Calculations with PBE in VASP are used to find the pressure at which the volume per atom of Ba3Mg2Bi3 (P-4m2) matches 38.489 Å³, with a tolerance of 0.500 Å³. Runs were possible at 0, 1.5, 3, 4.5 and 6 GPa only, and the discussion below is confined to these settings.

At 1.5 GPa, the initial calculation yields a value of 37.521 Å³.

At 0 GPa, the calculation gives 40.120 Å³. This setting was selected because the preceding value was too low and because pressure lowers the volume per atom. A linear interpolation between the results for 0 GPa and 1.5 GPa suggests that the target of 38.489 Å³ would be reached at approximately 0.9 GPa. These two settings are neighbours, however, and neither yields a result within the tolerance, so the search ends without a match. The closer of them is 1.5 GPa, with 37.521 Å³.